In this example we search 16 crystals that contain tellurium for a formation energy of -0.5158 eV/atom, allowing 0.0600 eV/atom, and we calculate the formation energy of one candidate at a time with SevenNet-0 in SevenNet 0.13.0. We already know the mean atomic mass of all the candidates, and it is given in the following table.

```
candidate     structure  mean atomic mass (u)
CuBiTe2            R-3m                 131.9
Na2PrTe2F          Cmmm                  76.8
LiCuAgTeS3I          P1                  66.1
Na2CeTe2F          Cmmm                  76.7
Cu2HgSiTe3S          Cm                  96.3
HgSbTe2           P-6m2                 144.4
Pb2TeO5            C2/c                  77.7
Mg4Te2SeS            Pm                  57.9
SrLaAgTeO6        F-43m                  55.8
GaInTe3        P6_3/mmc                 113.5
Zn3TeS2              R3                  64.6
PbTe          rock salt                 167.4
Mg2ZnCdTeSO2         Pm                  52.3
CuAgHgSnTe4         I-4                 125.1
Cd7HgTe2S6         P3m1                  89.7
Cd5TeSe2S2        I-4m2                  91.2
```

Among crystals that contain tellurium, a higher mean atomic mass has mostly gone together with a higher formation energy in earlier results. We use this trend to decide which candidate to try next.

1. Beginning with Pb2TeO5, we find a formation energy of -1.1809 eV/atom.
2. Since the value is too low, the search turns to a higher mean atomic mass, choosing GaInTe3 (113.5 u). It gives -0.2039 eV/atom.
3. By a linear estimate from the last two results, the target should lie at a mean atomic mass of about 102.1 u. The candidate left that comes nearest is Cu2HgSiTe3S, with 96.3 u, and its result is -0.1927 eV/atom.
4. Contrary to the rule of thumb, Cu2HgSiTe3S took us further from the target, which shows that the mean atomic mass does not decide everything. The search goes on. As the last result is too high, we pick Cd7HgTe2S6, whose mean atomic mass of 89.7 u is lower, and find -0.5112 eV/atom.

The result lies close enough to the target of -0.5158 eV/atom, and this crystal is therefore the one sought.